# The biaxial strain in the (0001) plane that gives Tl (hcp) a chosen Fermi velocity

At what biaxial strain in the (0001) plane does Tl (hcp) have a Fermi velocity of 10.969 ×10⁵ m/s, within 0.020 ×10⁵ m/s? PW91 runs in GPAW are used to find out. The available settings are -1, -0.5, 0, +0.5 and +1 %, and nothing in between can be run.

A first calculation at +1 % returns 10.500 ×10⁵ m/s. Run one took an extreme setting and fell short. Settings on one side are all that is left. Trying 0 % gives 10.724 ×10⁵ m/s.

By a linear estimate, the target lies near -1.09 %. The next run uses the nearest setting, -1 %, and returns 10.955 ×10⁵ m/s. Here the search ends, since the result is within the tolerance.